Consider Na (bcc). Calculations with PET-OMAD-S in UPET are used to find the pressure at which its volume per atom equals 26.598 Å³, to within 0.700 Å³. We are restricted to the settings 0, 2, 4, 6 and 8 GPa, and no other runs can be performed.

Starting at 0 GPa, we find 36.242 Å³.

At this stage the value is too high. It is known that pressure lowers the volume per atom, and so the setting 4 GPa should bring the value closer to the target. The run gives 27.010 Å³.

That is close enough to 26.598 Å³ to meet the tolerance, and the search is therefore finished.